### Adjustment of share of Zr replaced by Hf toward a set mean nearest-neighbour distance for Zr2CN (C2/m)

This search sought the share of Zr replaced by Hf giving Zr2CN (C2/m) a mean nearest-neighbour distance of 2.277 Å, within 0.002 Å. All runs used MACE-MPA-0 with MACE. Runs were possible only at 0, 33.3, 66.7, 83.3 and 100 %.

Run 1 was made at 33.3 % and gave 2.296 Å.
The value was above the target. With a single run the direction was unknown, so a second run followed at 66.7 %, giving 2.288 Å.
The last step went the right way but not far enough, so the next run was at 100 %. It gave 2.278 Å.
The tolerance was met at this point, and the search for 2.277 Å was complete.

All runs described above are listed below in the order in which they were made.

```
share replaced (%)  mean nearest-neighbour distance (Å)
33.3                                              2.296
66.7                                              2.288
100                                               2.278
```